Band gap of GeSiC2 (P3m1) as a function of biaxial strain in the (0001) plane

For GeSiC2 (P3m1), which biaxial strain in the (0001) plane gives a band gap of 1.550 eV? Within 0.004 eV is close enough. Calculations with LDA in SIESTA will tell. Only a fixed set of settings is allowed: -1, 0, +1 and +2 %.

Run one, at 0 %, returns 1.597 eV. That is too high. A second point is needed to see the trend. At +1 % the value is 1.624 eV. A linear estimate from the last two points puts the target near -1.7 %. We run at -1 %, the closest setting on offer, and get 1.551 eV. The result falls within the tolerance. No further runs are needed.